A crystal with an effective hole mass of 1.055 mₑ, within a tolerance of 0.040 mₑ, is sought among 11 crystals of three elements. Calculations are performed one crystal at a time, with r2SCAN in VASP 6.6.1. The geometries were taken from an earlier relaxation with PBEsol. For each candidate, the minimum direct gap has been obtained in earlier calculations. These values are listed here.

| candidate | structure | minimum direct gap (eV) |
|---|---|---|
| ZrGeO4 | R-3m | 2.57 |
| Na2Pd3Se4 | Fddd | 0.73 |
| LuYO3 | R-3c | 3.70 |
| AlInP2 | R3m | 2.16 |
| GaBP2 | P-4m2 | 0.94 |
| Cs4Au6S5 | P31m | 2.61 |
| MgSc2O4 | R3m | 3.82 |
| MgCdTe2 | P-4m2 | 2.07 |
| MgCd2Se3 | P3m1 | 1.59 |
| AlBiO3 | R-3c | 3.12 |
| AlBiO3 | R3m | 3.40 |

Earlier results for crystals of three elements show that those with a larger minimum direct gap mostly have a larger effective hole mass. This is used to guide the choice of candidates. A first calculation for GaBP2 gave an effective hole mass of 0.238 mₑ. To bring the value up, the next pick had a larger minimum direct gap. It was MgCdTe2, whose minimum direct gap was 2.07 eV, and the result was 0.336 mₑ. As the last result is too low, AlBiO3 (R-3c), with a larger minimum direct gap (3.12 eV), was calculated next and gave 1.043 mₑ. With this result inside the tolerance, the search among the crystals was concluded after three runs.